### Finding the share of In replaced by Sc at which Al2GaInP4 (Pm) reaches a target lattice parameter c

Target: a lattice parameter c of 6.763 Å ± 0.007 Å for Al2GaInP4 (Pm). Runs with LDA in CP2K 2026.2 vary the share of In replaced by Sc until the target is met. Runs are possible only at 0, 33.3, 66.7 and 100 %.

A run at 66.7 % opens the search with 6.816 Å. This exceeds the target, but one result cannot say which way to move. A second run at 33.3 % gives 6.783 Å. By a straight line through the two latest runs, the target falls at about 13 %. The closest setting, 0 %, yields 6.747 Å. 0 % and 33.3 % sit next to each other in the list of settings. Their results enclose 6.763 Å, but each misses it by more than the tolerance. The search stops here with 0 % as the closest, at 6.747 Å. A straight line between the two points crosses the target near 15 %.